## Finding the biaxial strain in the (110) plane that gives GaP (zinc blende) the wanted volume per atom

The aim was to find the biaxial strain in the (110) plane at which GaP (zinc blende) has a volume per atom of 20.5 Å³, to within 0.1 Å³, using PBEsol calculations in the unnamed code. Calculations are available only at -1, 0, +1 and +2 %, so the answer is limited to these settings.

The search began at 0 %, where the value is 20.1 Å³. So far the result is too low. Because stretching a crystal usually gives it more volume, the search continued with +2 % and obtained 20.7 Å³. From a straight line through the two latest points, the target should lie at about +1.3 %. The closest setting, +1 %, gives 20.4 Å³. The result falls within the tolerance, so no further runs are needed. In total the search took three runs.